To find the biaxial strain in the (001) plane that gives Zr3Ru2WSi3 (Amm2) a volume per atom of 16.56 Å³ (within 0.05 Å³), I ran VASP 6.6.1 with PBE at several settings. The calculations can only be done at -1.5, 0, +1.5 and +3 %, so those are the values to pick from.

First I tried 0 %. The result was 16.27 Å³. The value is too low. From physics, stretching a crystal usually gives it more volume. So the next run uses +1.5 %. The result is 16.58 Å³. This lies within the tolerance of the target. The search took two runs. Interpolating between runs, exactly 16.56 Å³ would be reached at about +1.40 %.